## Tuning the refractive index of NaBiS2 (R-3m) by share of Na replaced by Li

At which share of Na replaced by Li does the refractive index of NaBiS2 (R-3m) come to 3.02, within 0.01? The question is addressed by calculations with PBE, carried out in the unnamed plane-wave code. Runs can be carried out at 0, 33.3, 66.7 and 100 %, and at no other settings.

For the first run, at 100 %, the value obtained is 3.09. Because the opening run at the extreme end of the range already produced a value above the target, the search could move in one direction only. At 33.3 % the result was 2.95. According to a linear estimate from the last two runs, the target lies at about 67 %. A run at the nearest available setting, 66.7 %, gives 3.01. Since the target of 3.02 is met within the tolerance, the search stops here.